# Thickness of a film with (110) faces required for a target minimum direct gap in MgTe (rock salt)

To find at which thickness of a film with (110) faces the minimum direct gap of MgTe (rock salt) comes to 0.51 eV, within 0.05 eV, we ran calculations with PBEsol in GPAW. All calculations used structures that had been relaxed beforehand with r2SCAN. Runs are possible at 4.2, 8.4, 12.5 and 16.7 Å and at no other setting.

At 8.4 Å, the first calculation gives 0.92 eV. The value is above the target. With only one run it is not yet clear which direction lowers it, so the next run is at 12.5 Å, which gives 0.62 eV.

The last step went the right way but not far enough, so the next run is at 16.7 Å, further on. It gives 0.48 eV. The value falls within the tolerance of the target, which completes the search in three runs.